Locating a target ionisation energy within a set of films with (010) faces that contain phosphorus

The aim was to identify, among 12 films with (010) faces that contain phosphorus, a crystal whose ionisation energy is 5.72 eV to within 0.02 eV, with each candidate calculated in turn by HSE06@PBE in GPAW. Structural relaxation preceded these calculations and was done with PBEsol. Table entries below give the band gap of each candidate as known from earlier calculations.

| candidate | crystal structure | film | band gap (eV) |
|---|---|---|---|
| AlGaBP3(010) | Imm2 | 7.2 Å | 1.0 |
| Al3SbAsP(010) | Cm | 6.1 Å | 0.8 |
| Al3Ga2As2P3(010) | Cm | 7.8 Å | 1.9 |
| Al2Ga3AsP4(010) | Cm | 5.8 Å | 1.1 |
| AlGa3As2P2(010) | Cm | 5.9 Å | 0.9 |
| Al2GaInP4(010) | Cm | 3.9 Å | 2.7 |
| AlIn4As2P3(010) | Cm | 6.2 Å | 1.1 |
| AlGaIn2P4(010) | Cm | 6.0 Å | 1.8 |
| Al2GaAsP2(010) | Imm2 | 17.6 Å | 1.6 |
| AlGa2In2P5(010) | Cm | 4.0 Å | 2.6 |
| AlInAsP(010) | Cc | 4.1 Å | 2.6 |
| GaInAsP(010) | Cm | 8.1 Å | 1.8 |

Since earlier results for films with (010) faces that contain phosphorus show that a larger band gap mostly goes with a higher ionisation energy, the candidates are chosen with this in mind. The search starts with AlGaIn2P4(010), which yields an ionisation energy of 5.98 eV. Being too high, this led us to a candidate with a smaller band gap, namely AlGaBP3(010) (1.0 eV), for which the calculation gives 5.43 eV. On a linear estimate, the target should be met at a band gap near 1.4 eV. Al2GaAsP2(010), with a band gap of 1.6 eV, is the nearest of the remaining crystals and gives 5.73 eV. With this result, the search has found the crystal it was looking for, after three runs.